The target is a volume per atom of 23.02 Å³ ± 0.04 Å³ for MgCdGe2P4 (I-4). The biaxial strain in the (001) plane is varied and each setting is evaluated with PET-OMat-S in UPET. Calculations are available only at the following settings: -2.4, -1.2, 0, +1.2 and +2.4 %.

The first run, at 0 %, gives 22.80 Å³. The current value is too low. Since stretching a crystal usually gives it more volume, the next run uses +2.4 % and gives 23.20 Å³.

A straight line through the last two runs reaches the target at about +1.3 %. The nearest available setting, +1.2 %, gives 23.03 Å³. This agrees with the target within the tolerance. The search ends after three runs.